# Searching among crystals that contain titanium for a chosen formation energy

We look for a crystal with a formation energy of -0.689 eV/atom, within 0.100 eV/atom, among 14 crystals that contain titanium. Each candidate is calculated separately with PW91, using SIESTA.

For each candidate, the mean nearest-neighbour distance has been computed before. The following table lists these values.

| candidate | structure | mean nearest-neighbour distance (Å) |
|---|---|---|
| Zr2TiN3 | I4/mmm | 2.20 |
| BaSrHfTiO6 | Cm | 2.17 |
| HfTiPb2O6 | Amm2 | 2.06 |
| Li4ZrTi3 | I4mm | 2.87 |
| TiTaAl4 | Amm2 | 2.74 |
| ZrTiN2 | P-6m2 | 2.20 |
| Ti2N2O | Cmc2_1 | 1.86 |
| TiNbCN | R3m | 2.17 |
| TiCoSi2Ge2 | R3m | 2.41 |
| CaTi2PbSO5 | Amm2 | 2.04 |
| Ca2Ti2SO5 | Amm2 | 2.01 |
| Ti2V | P-6m2 | 2.64 |
| Ti3Co3Si2Ge | P-6 | 2.43 |
| KTiO3 | P4mm | 2.03 |

Among crystals that contain titanium, a larger mean nearest-neighbour distance has mostly gone together with a higher formation energy in earlier results, and the search uses this as a guide.

The first candidate is Ti2V, and its formation energy comes out as 0.086 eV/atom. As the result exceeds the target, we turn to a crystal with a smaller mean nearest-neighbour distance, namely Ti3Co3Si2Ge (2.43 Å), which yields -0.710 eV/atom. That value is close enough to the target of -0.689 eV/atom, so this crystal is the one sought.